# Data for crystals of space group P3m1: locating a given minimum direct gap

Which of 14 crystals of space group P3m1 has a minimum direct gap of 0.51 eV, within 0.08 eV? To answer this, the minimum direct gap is calculated for one candidate at a time with PBEsol in VASP 6.6.1. Values of the mean nearest-neighbour distance for all candidates, obtained in earlier calculations, are collected in the table below.

| candidate | mean nearest-neighbour distance (Å) |
|---|---|
| ScGa2BN4 | 1.815 |
| Zn2BeSe2S | 2.298 |
| LiCuBrF | 2.071 |
| MgGePN | 2.017 |
| NaYSO | 2.265 |
| Sc3Al2GaN6 | 1.962 |
| Mg2HgTe3 | 2.795 |
| BaZrS3 | 2.659 |
| Be5CdSe6 | 2.252 |
| ZnPb2Se3 | 2.655 |
| ScGaP2 | 2.423 |
| ScAlSb2 | 2.712 |
| Y2Sc3InN6 | 2.295 |
| Zn2CdTeS2 | 2.430 |

Earlier results for crystals of space group P3m1 show that those with a larger mean nearest-neighbour distance mostly have a smaller minimum direct gap. This trend, which holds for crystals of space group P3m1, guides the choice of candidates.

The first calculation, for ScAlSb2, yields 1.11 eV.

This is too high, so the next candidate has a larger mean nearest-neighbour distance: Mg2HgTe3, with 2.795 Å. It gives 0.55 eV.

The crystal sought has therefore been found, after two runs.